The question: at which biaxial strain in the (001) plane does the density of In2Ni3Cu3Sb2 (Pmm2) reach 8.76 g/cm³, within 0.01 g/cm³? We answer it with PBEsol calculations in VASP 6.6.1. Runs are possible only at -3.6, -2.4, -1.2 and 0 %.

First run: -1.2 %. Result: 8.85 g/cm³.

The current result is too high. We know that stretching a crystal usually lowers its density. So we move to 0 %. The result there is 8.75 g/cm³. That is close enough to 8.76 g/cm³. We stop here.